### Picking a crystal with a given minimum direct gap from sheets that contain sulfur

Which of these 13 sheets that contain sulfur reaches a minimum direct gap of 1.9 eV (within 0.1 eV)? We check one candidate after another with PBE+D3(BJ) calculations in the unnamed code. The table below lists the mean nearest-neighbour distance for each candidate, as found in earlier calculations.

| candidate | form | mean nearest-neighbour distance (Å) |
|---|---|---|
| SnSeS | 4 layers | 2.64 |
| W4SeS7 | 2 layers | 2.42 |
| WS2 | parallel, S over S | 2.41 |
| InS | 4 layers | 2.53 |
| Sn2SeS3 | 4 layers | 2.61 |
| Pt3Se4S2 | single layer | 2.45 |
| Bi2TeSeS | single layer | 2.89 |
| In4TeSeS2 | 2 layers | 2.60 |
| Sn4Se5S3 | single layer | 2.65 |
| GeSn2Se5S | single layer | 2.60 |
| HfS2 | 4 layers | 2.54 |
| Hf4PtSe2S8 | 2 layers | 2.51 |
| Li3AlGa2S6 | 3 layers | 2.33 |

The choice is guided by a trend seen in earlier results for sheets that contain sulfur: the ones with a larger mean nearest-neighbour distance mostly have a smaller minimum direct gap.

The first candidate is SnSeS, and its minimum direct gap comes out as 0.8 eV. That is too low, so we pick a crystal with a smaller mean nearest-neighbour distance next: Li3AlGa2S6, whose mean nearest-neighbour distance is 2.33 Å. It gives 2.2 eV. A straight line through the last two results puts the target at a mean nearest-neighbour distance of about 2.40 Å. Of the candidates left, WS2 comes nearest (2.41 Å), and it gives 1.9 eV. This is close enough to the target of 1.9 eV, so the search ends with this crystal after three runs.